Goal for RuBiO3 (R3c): find the biaxial strain in the (0001) plane that gives a mean nearest-neighbour distance of 2.1410 Å, to within 0.0010 Å. Runs are done in VASP at the PBE level. The available settings are 0, +0.5, +1 and +1.5 %, and no others can be run.

Run 1, at 0 %, yields 2.1291 Å. So far the value is too low. Known from physics: stretching a crystal usually moves its atoms apart. Next run uses +1 % and gives 2.1386 Å. The last step went the right way but not far enough. Further on, at +1.5 %, the value is 2.1438 Å. Neighbouring settings +1 % and +1.5 % bracket 2.1410 Å, and neither result is within the tolerance. So no setting is found. +1 % comes closest with 2.1386 Å. Interpolating linearly gives about +1.23 % for the target.